Tuning the mean nearest-neighbour distance of AuGe4 (Ccce) through the biaxial strain in the (010) plane

Using the unnamed code with PBEsol, we search for the biaxial strain in the (010) plane at which the mean nearest-neighbour distance of AuGe4 (Ccce) comes to 2.619 Å within 0.001 Å. Runs are only possible at the following settings: -1.2, 0, +1.2 and +2.4 %.

A first calculation at 0 % yields 2.625 Å. So far the value is too high. Since stretching a crystal usually moves its atoms apart, the next run moves to the side that this points to, with −1.2 %, and gives 2.620 Å. Since this lies within the tolerance, no further runs are needed.